# Finding the biaxial strain in the (0001) plane that gives GaAlP2 (R3m) a chosen volume per atom

The question is at which biaxial strain in the (0001) plane the volume per atom of GaAlP2 (R3m) reaches 19.42 Å³, within 0.07 Å³. Calculations with LDA in GPAW answer it. Values can be obtained at -4.5, -3, -1.5 and 0 %, but not in between.

The search starts at 0 %. This gives 20.33 Å³. The result so far is too high. Since stretching a crystal usually gives it more volume, the next setting is −3 %. It gives 19.38 Å³. This is within the tolerance. The search ends here.